At which biaxial strain in the (001) plane does HfO2 (P4_2/nmc) have a minimum direct gap of 4.795 eV? A deviation of up to 0.010 eV is accepted. The search uses r2SCAN calculations run in Quantum ESPRESSO. The calculations used structures relaxed earlier with PBE. No runs can be made at settings other than -0.75, 0, +0.75 and +1.5 %.

Run 1: 0 %. Result: 4.871 eV. This is above the target. A second point is needed to see the trend. It is taken at +0.75 % and gives 4.802 eV. This lies within the tolerance. The search ends after two runs.